## Finding the biaxial strain in the (001) plane at which Cs2NaAlCl6 (Fm-3m) has a given density

The task is to find the biaxial strain in the (001) plane at which Cs2NaAlCl6 (Fm-3m) has a density of 3.38 g/cm³. A deviation of 0.01 g/cm³ is allowed. Each run is a calculation with PBE+D3(BJ), done in VASP. The allowed settings are -3, -2, -1 and 0 %. We cannot run a calculation at any other setting.

The first setting is 0 %. The value there is 3.25 g/cm³. The value so far is too low. We know that stretching a crystal usually lowers its density. So the next setting is −2 %, on the side this points to. It gives 3.34 g/cm³. Draw a straight line through the last two results. It meets the target near −2.9 %. We run at −3 %, the closest setting. The result is 3.38 g/cm³. This is within the tolerance, so the search ends.